The aim was a lattice parameter a of 3.183 Å for Si4SnC5 (I-4m2), within 0.004 Å, by adjusting the pressure. All runs were PET-OMat-S calculations in UPET. The set-up only allows runs at 0, 5, 10 and 15 GPa, so I can't check any intermediate values.

I started at 15 GPa, which gave 3.112 Å.

So far the value had come out too low. As pressure usually shortens the lattice parameters, the sensible next step was 10 GPa, and that run gave 3.134 Å.

Fitting a straight line to the last two runs points to about −1.1 GPa. The run at 0 GPa, as close to that as the settings allow, gave 3.185 Å.

That falls within the tolerance, so no further runs were needed.

For reference, here are all the runs described above, in the order I did them.

```
pressure (GPa),a (Å)
15,3.112
10,3.134
0,3.185
```